Our question concerns Ba2TaBiO6 (R-3): which biaxial strain in the (10-10) plane yields a maximum zone-centre phonon frequency without LO shift of 769 cm⁻¹ within 1 cm⁻¹? We proceed by running r2SCAN calculations in the unnamed plane-wave code. Calculations are available only at -2, -1, 0, +1 and +2 %, so the answer has to be one of these settings.

The search opens with a run at 0 %, which gives 775 cm⁻¹.

The result lies above the target, and the direction is not yet known, so we add a run at +1 %. It gives 769 cm⁻¹.

This lies within the tolerance, so 769 cm⁻¹ counts as reached after two runs in total.